**Biaxial strain in the (100) plane required for a target density in Na2CO3 (C2/m)**

Question: at which biaxial strain in the (100) plane does the density of Na2CO3 (C2/m) reach 2.56 g/cm³, within 0.01 g/cm³? The answer is obtained from revPBE+D3(BJ) calculations in SIESTA 5.4.2. Calculations are available only at 0, +1.2, +2.4 and +3.6 %.

The first run, at +3.6 %, gives 2.44 g/cm³. It is known that stretching a crystal usually lowers its density. As the value so far is too low, the search continued with +2.4 %. The result was 2.48 g/cm³. The straight line through the previous two results meets the target at roughly 0.0 %, so the next run is at 0 %, the closest setting available. It gives 2.56 g/cm³. This satisfies the tolerance for the target value 2.56 g/cm³, and the search ends after three runs.